Screening of crystals of space group R3m by isotopically pure lattice thermal conductivity at 300 K

Among 14 crystals of space group R3m, a crystal with an isotopically pure lattice thermal conductivity at 300 K of 137.72 W/(m K), within 5.00 W/(m K), is sought. Calculations with r2SCAN in the unnamed plane-wave code are carried out for one candidate after another.

For all candidates, the mean atomic mass is known beforehand. The values are listed below.

```
candidate   mean atomic mass (u)
Ga4In3P7                      60
AlIn4Sb5                     110
GaIn6P7                       70
GaAl3N4                       26
Ga3AlAs4                      67
AlGa4As2P3                    55
Cd5Te2Se2S                   101
In7Sb6As                     115
GaN                           42
InN                           64
Al5Sb4As                      70
Ge11Pb3                      101
Cd5Te4Se                     115
Al7Sb6As                      71
```

The choice was guided by earlier results for crystals of space group R3m, in which the isotopically pure lattice thermal conductivity at 300 K is mostly lower where the mean atomic mass is higher. The search begins with Cd5Te2Se2S, which gives 4.06 W/(m K). The last value lies below the target. Moving to a lower mean atomic mass, GaAl3N4 (26 u) is calculated, and 138.69 W/(m K) is obtained. The target 137.72 W/(m K) is thereby met, so this crystal was taken as the one looked for.